Finding the share of K replaced by Rb that gives KNbO3 (R3m) a chosen effective electron mass

The task is to find the share of K replaced by Rb at which KNbO3 (R3m) has an effective electron mass of 0.76 mₑ. A result within 0.02 mₑ counts. We use PBEsol in the unnamed code. We can only run the calculation at a fixed set of settings. These are 0, 33.3, 66.7 and 100 %.

First try: 0 %. This gives 0.67 mₑ. We started at the extreme setting. The value was too low. So we can only move in one direction, and 66.7 % comes next. It gives 0.81 mₑ.

From a straight line through the last two results, we expect the target near 43 %. The nearest setting on offer is 33.3 %. There we get 0.73 mₑ. So the available settings are not fine enough. The target of 0.76 mₑ falls between the results for 33.3 % and 66.7 %, two neighbours, and both miss. The closer result is for 33.3 %: 0.73 mₑ. A linear estimate places the target at about 46 %.